### Biaxial strain in the (0001) plane as a control on the band gap of AlSb (wurtzite)

The aim is to find the biaxial strain in the (0001) plane at which AlSb (wurtzite) attains a band gap of 1.46 eV, to within 0.03 eV. Calculations with HSE06@PBE in GPAW provide the answer. We take the geometries from an earlier relaxation with LDA. Runs are available at 0, +0.75, +1.5 and +2.25 % and at no other settings.

Starting at +2.25 %, we find 1.21 eV.

Because the opening run already sits at the end of the range and falls short of the target, the search can only continue in one direction. The next run uses +0.75 % and yields 1.53 eV.

The target lies between the results at +0.75 % and +2.25 %, so the next run is at +1.5 %, between them. It gives 1.40 eV.

Neither +0.75 % nor +1.5 % brings the result within the tolerance, although the target of 1.46 eV lies between their values. The search therefore reports +1.5 % as the closest, with 1.40 eV, and estimates from a straight line between the two that the target lies at about +1.15 %.